The question is which of 10 crystals of three elements has a band gap of 2.041 eV, within 0.080 eV. To answer it, the band gap is calculated with RPBE in GPAW, one candidate after the other.

For every candidate, the mean atomic mass is known in advance and given below.

```
candidate         structure  mean atomic mass (u)
Ga2AsP                  R3m                 61.34
Si5PbC6                P31m                 34.97
NiPtMo                 Imm2                116.57
AlInP2                 P3m1                 50.94
HfTiN2               P4/mmm                 63.59
HfSiO4                F-43m                 45.10
TiGeO3     cubic perovskite                 33.70
CaPd2As2             I4/mmm                 80.55
BaPd2As2             I4/mmm                100.00
TiSiC2                 P3m1                 24.99
```

Earlier results for crystals of three elements show that those with a higher mean atomic mass mostly have a smaller band gap. This guides the choice of candidates.

We start with CaPd2As2, which gives 0.000 eV. Since the value is too low, we turn to Si5PbC6, with a lower mean atomic mass of 34.97 u. The result is 2.026 eV. That matches the target of 2.041 eV, so this is the crystal that was sought.